# Finding the biaxial strain in the (0001) plane that gives MoN (WC type) the wanted strain normal to the plane

We want to find the biaxial strain in the (0001) plane at which MoN (WC type) has a strain normal to the plane of −1.3 %, give or take 0.2 %. To find it, we run PET-OMat-S in UPET. Runs exist for -3, -1.5, +1.5 and +3 %. Those are the only settings we can pick from.

We start at −1.5 % and get 1.3 %.

The value so far is too high. We know that a crystal that is stretched in a plane usually gets thinner across it, so the next setting should lie on the side that corrects this. That points to +1.5 %, which gives −1.2 %. That meets the target of −1.3 % within the tolerance. The search took two runs in total.